Calculations with PET-OMat-S, performed in UPET 0.3.1, are used to determine the biaxial strain in the (100) plane at which Pd3Bi2Se2 (C2/m) attains a density of 9.52 g/cm³, to within 0.01 g/cm³. The set of settings at which calculations were possible is limited to -1, 0, +1 and +2 %.

Calculated at 0 %, the value is 9.46 g/cm³.

The value obtained so far is too low. Since stretching a crystal usually lowers its density, the next run uses −1 %, which gives 9.53 g/cm³.

The result is therefore within the tolerance, and the search concludes.